For Hg4TeSe2S (Amm2) we are looking for the share of Hg replaced by Cu that gives a lattice parameter b of 8.66 Å, with a tolerance of 0.01 Å. The calculations use PET-OMAD-S in UPET. The settings we can run are 0, 6.25, 12.5 and 25 %, and those are the only ones available to us.

At 0 %, our first calculation comes out at 8.74 Å. Since the first run sat at one end of the range and its value was already too high, there is only one direction left to go. So we move to 12.5 %, which gives 8.61 Å.

A straight line through the two most recent points crosses the target at about 7.7 %. Running at the nearest setting, 6.25 %, gives 8.67 Å. That is within the tolerance of the target, so the search ends here.